Which pressure gives V2Se2S (P-3m1) the wanted maximum atomic spin moment

The task was to set the pressure so that V2Se2S (P-3m1) had a maximum atomic spin moment of 1.855 μB, within 0.005 μB. Calculations with PBE+D3(BJ) in VASP answered it. The available settings were 0, 0.5, 1 and 2 GPa. No others could be used.

First we tried 0 GPa. That gave 1.898 μB. The first run had used the setting at one end of the range. Its result was too high. Only settings on one side were left. The next was 0.5 GPa. It gave 1.872 μB. Fitting a straight line to the last two points gave about 0.83 GPa. At 1 GPa, the nearest available setting, the value was 1.845 μB. 0.5 GPa and 1 GPa were neighbouring settings. The target of 1.855 μB lay between their results. Neither result was within the tolerance. The closer one was 1 GPa, at 1.845 μB. A straight line between the two results reached the target at about 0.81 GPa.